## The biaxial strain in the (0001) plane at which Fe2SiGe (P-6m2) attains a chosen density of states near the Fermi level

Using VASP 6.6.1 with PBEsol, we looked for the biaxial strain in the (0001) plane at which Fe2SiGe (P-6m2) attains a density of states near the Fermi level of 0.809 states/eV per atom, accepting results within 0.006 states/eV per atom. Runs are available at 0, +1, +2 and +3 % and at no other settings.

At 0 %, the starting point, the result is 0.797 states/eV per atom. Because the first run was already at a limit of the range and came out too low, the remaining choices all fall on one side. +1 % was next in line and produced 0.828 states/eV per atom. No available setting meets the tolerance. The target of 0.809 states/eV per atom lies between the results for the neighbouring settings 0 % and +1 %, but neither is close enough. The nearer of the two is 0 %, at 0.797 states/eV per atom, and a straight line between the two results reaches the target at about +0.4 %.